Goal: find the pressure at which HfTiPb2O6 (I4mm) has a density of 9.445 g/cm³, give or take 0.020 g/cm³. Method: PBEsol in the unnamed code. The settings we could run are 0, 2.5, 5 and 7.5 GPa. Nothing in between was computed.

Starting point 0 GPa, result 9.287 g/cm³.

Pressure raises the density. Given that the value is too low, 2.5 GPa is the sensible next setting, and it gives 9.455 g/cm³.

Good enough. The search ends here, after two runs in total.